The question is which pressure brings the band gap of Ca2GeO4 (I4/mmm) to 5.1 eV, within 0.1 eV. Calculations with HSE03 in the unnamed plane-wave code answer it. These calculations start from structures relaxed with PBEsol. The available settings are 0, 5, 10 and 15 GPa. No others can be run.

At 0 GPa, the first result is 4.8 eV. The first setting lay at the edge of the range. The resulting value was too low. The search could only continue in one direction. It continued with 10 GPa. The value there is 5.5 eV. The linear estimate from the last two runs is about 4.3 GPa. The closest setting on offer is 5 GPa. The result is 5.1 eV. This is close enough to 5.1 eV. The search is complete.